Selecting one of the crystals that contain aluminium by its Debye temperature

Which of 17 crystals that contain aluminium has a Debye temperature of 290.49 K, within 20.00 K? Candidates are calculated one at a time with PBE in the unnamed code.

The table below gives the mean nearest-neighbour distance of each candidate. All values come from earlier calculations.

| candidate | structure | mean nearest-neighbour distance (Å) |
|---|---|---|
| ScAl2In3N6 | P31m | 1.9989 |
| KHf2AlO6 | Fm-3m | 2.2340 |
| ScAlCu2O4 | P-3m1 | 1.9004 |
| ScAlIn2N4 | Cm | 2.0199 |
| AlGaIn2O6 | P-6m2 | 1.9838 |
| Al2Ga2Sb3As | Pm | 2.5924 |
| ScAlO3 | R3c | 1.9269 |
| Al6As5P | Cm | 2.4412 |
| Al2CoCu | Heusler | 2.5276 |
| AlGa2As2N | Pm | 2.1836 |
| AlGaPN | Pmm2 | 2.0842 |
| ScAl3O6 | R3 | 1.9000 |
| Y2AlIn5 | I4/mmm | 3.2405 |
| Sc3AlN4 | I4/mmm | 2.1615 |
| Sc2AlInO6 | R3 | 1.9972 |
| AlIn2P3 | P3m1 | 2.4740 |
| AlGa6N7 | C2/m | 2.0988 |

Earlier results are available for crystals that contain aluminium. They show that the Debye temperature mostly falls as the mean nearest-neighbour distance rises, so a larger mean nearest-neighbour distance points to a lower Debye temperature. This guides the selection.

Starting with AlGa6N7, the result is 723.57 K. The result is above the target. A larger mean nearest-neighbour distance is chosen next: Al2Ga2Sb3As, with 2.5924 Å, which gives 279.69 K. The result agrees with the target of 290.49 K within the tolerance. This crystal is the one looked for.